Identifying, among crystals that contain tin, a crystal with a specified formation energy

To find a crystal with a formation energy of -0.7643 eV/atom, within 0.0800 eV/atom, among 12 crystals that contain tin, the candidates are calculated successively with r2SCAN in VASP 6.6.1.

Earlier calculations provide the mean nearest-neighbour distance for every candidate, as given in the following table.

| candidate | structure | mean nearest-neighbour distance (Å) |
|---|---|---|
| Ge4SnTe4Se | R3m | 2.8156 |
| BaGaSn4 | P3m1 | 3.0695 |
| ZnCu3SiSn3P8 | C2 | 2.3124 |
| Be2GeSnAs4 | I-4 | 2.3295 |
| AuSn2Bi2 | C222 | 2.9528 |
| RbSn2As3O12 | R-3 | 1.7967 |
| ZnSi2SnO6 | C2/c | 1.7066 |
| VSnO4 | Pnc2 | 1.9007 |
| PtSnO2 | R-3m | 2.0865 |
| ScPdSn | half-Heusler | 2.7622 |
| SnPbBiSbCl2O4 | Amm2 | 2.3792 |
| Cd2SiSnAs4 | Ama2 | 2.4482 |

Earlier results for crystals that contain tin show that those with a larger mean nearest-neighbour distance mostly have a higher formation energy, and this guides the choice of candidates.

The first candidate is ZnSi2SnO6, for which the formation energy comes out as -2.3782 eV/atom.

This result is too low, so a crystal with a larger mean nearest-neighbour distance is taken next: Cd2SiSnAs4, with a mean nearest-neighbour distance of 2.4482 Å. It gives -0.1602 eV/atom.

A linear estimate from the last two results suggests a mean nearest-neighbour distance of roughly 2.2462 Å. Among the candidates left, ZnCu3SiSn3P8 (2.3124 Å) is nearest, and its calculation yields -0.1123 eV/atom.

For ZnCu3SiSn3P8, the value departs from the target rather than approaching it. This shows that the mean nearest-neighbour distance is not all that matters, and further candidates are considered. Being too high, this value points to a crystal with a smaller mean nearest-neighbour distance. VSnO4, with 1.9007 Å, is calculated next and gives -2.2205 eV/atom.

The last two results, joined by a straight line, point to a mean nearest-neighbour distance of about 2.1851 Å. This is best matched among the remaining candidates by PtSnO2 (2.0865 Å), for which the value is -0.7428 eV/atom.

The result matches the target of -0.7643 eV/atom, so this crystal is the one sought.